## Finding the share of Si replaced by Pb that gives Si2GeSn (Pmm2) a chosen lattice parameter b

Calculations with PET-OMAD-S in UPET 0.3.1 are used to find the share of Si replaced by Pb at which the lattice parameter b of Si2GeSn (Pmm2) comes to 4.59 Å, within 0.03 Å. Calculations can be run only at the settings 0, 25, 50, 75 and 100 %, so the answer has to be taken from among these values.

The first run, at 0 %, gives 4.07 Å.

A result below the target from the first run, made at an extreme setting, leaves only one side of the range to explore. The search therefore moves to 50 %, where the value is 4.35 Å.

Following a straight line through the last two runs, the target lies near 93 %. The next run uses 100 %, the nearest setting, and gives 4.61 Å.

The target of 4.59 Å is met at 100 %, with a value of 4.61 Å, after three runs.